Finding the pressure that gives WSnO5 (Cc) a target density

Problem: find the pressure for which the density of WSnO5 (Cc) is 7.630 g/cm³, within 0.020 g/cm³. Method: calculations with PBEsol, carried out in SIESTA 5.4.2. Keep in mind that the crystal can be computed at 0, 2, 4 and 6 GPa only.

A first run is made at 0 GPa, and it gives 7.503 g/cm³. The value so far is too low. Since pressure raises the density, the next setting to try is 2 GPa, which gives 7.643 g/cm³. With 7.643 g/cm³ at 2 GPa, the target is met. In all, two runs were needed. For exactly 7.630 g/cm³, interpolation between the runs gives a setting of about 1.81 GPa.